The task: find the thickness of a film with (110) faces that gives AlSb (zinc blende) an ionisation energy of 4.838 eV, within 0.004 eV. We use PBE in GPAW 26.7.0. The available runs use 4.4, 8.8, 13.2 and 17.6 Å, and nothing lies in between.

The first run, at 17.6 Å, gives 4.829 eV. The search starts at the end of the available range, but the value there is too low. As a result, every remaining candidate lies on one side, and 13.2 Å comes next. It yields 4.839 eV. The result falls within the tolerance, which completes the search.